# Finding the share of Cl replaced by Br that gives CuCl (zinc blende) a chosen bulk modulus

We want the bulk modulus of CuCl (zinc blende) to come to 62 GPa, give or take 1 GPa, by changing the share of Cl replaced by Br. Each run is a calculation with LDA in SIESTA 5.4.2. Only the following settings are available for runs: 0, 25, 50, 75 and 100 %.

The run at 50 % comes first and gives 67 GPa. Too high, but a single point says nothing about the slope. We therefore run at 75 %, which gives 64 GPa. A straight line through the last two runs reaches the target at about 92 %. The nearest available setting is 100 %, which gives 61 GPa. Since this is within the tolerance, the search is finished after three runs.